Among 16 crystals that contain silicon, one with a minimum direct gap of 1.05 eV, within 0.10 eV, is wanted. Calculations with PBEsol in Quantum ESPRESSO treat one candidate at a time. The calculations start from structures relaxed with another method, PBE.

The following table gives the known mean atomic mass of each candidate.

```
candidate          mean atomic mass (u)
TiSiC2 (Pm)                          25
SiGeO4 (R-3m)                        27
SiSn3O8 (R-3)                        43
SiC (R3m)                            20
Zr2HfSiO8 (Cmmm)                     43
ZnSiN2 (R3m)                         30
TiSiO4 (Pmma)                        23
Si2Sn (I-4m2)                        58
HfSi5N8 (R-3m)                       31
SiGe6O8 (P6_3mc)                     39
Si2PbN4 (Cc)                         46
Si3SnO8 (C2/m)                       28
Si3Ge3N8 (Pm)                        30
Si5PbN8 (R-3m)                       33
HfTiSi2O8 (I-4m2)                    34
SiO2 (P3_121)                        20
```

Among crystals that contain silicon, a higher mean atomic mass has in earlier results mostly gone together with a smaller minimum direct gap. The search draws on this tendency. For SiGeO4, the first candidate, the calculation yields 3.96 eV. Since the value is too high, the next candidate should have a higher mean atomic mass. For Si2PbN4 (46 u), the result is 0.97 eV. The result falls within the tolerance around the target. This crystal is therefore the one looked for, found after two runs.